Which pressure brings the band gap of LiBr (rock salt) to 5.41 eV? We accept anything within 0.01 eV. To find out, we run TPSS in Quantum ESPRESSO. The structures were relaxed beforehand. That was done with r2SCAN. There are runs at 0, 0.5, 1 and 1.5 GPa. Those are the only settings we can use.

First try: 0.5 GPa. That gives 5.28 eV. We are below the target. To learn which way to move, we run at 0 GPa. The result is 5.20 eV.

Draw a straight line through the last two runs. It hits the target at about 1.31 GPa. The nearest setting we can use is 1.5 GPa, and it gives 5.41 eV. This is close enough to 5.41 eV. We are done, after three runs.